# Screening crystals with the spinel structure that contain oxygen by elastic constant C11

Target: elastic constant C11 of 296.57 GPa ± 5.00 GPa among 8 crystals with the spinel structure that contain oxygen. Candidates are calculated one by one with rigid-ion Morse in LAMMPS 22 Jul 2025.

Earlier calculations give the mean nearest-neighbour distance of each candidate:

| candidate | mean nearest-neighbour distance (Å) |
|---|---|
| Mg2ZrO4 | 2.04 |
| Sc2ZnO4 | 2.05 |
| Mg2SnO4 | 1.98 |
| Mn2SiO4 | 1.80 |
| Al2NiO4 | 1.92 |
| ZnAl2O4 | 1.91 |
| MgAl2O4 | 1.92 |
| Mg2SiO4 | 1.77 |

Earlier results for crystals with the spinel structure that contain oxygen show that those with a larger mean nearest-neighbour distance mostly have a lower elastic constant C11. This guides the choice of the next candidate.

Starting with Mg2SnO4: 173.48 GPa. Too low. Mg2SiO4, whose mean nearest-neighbour distance is 1.77 Å, is smaller in mean nearest-neighbour distance and gives 298.27 GPa. This crystal matches the target within the tolerance, which ends the search after two runs.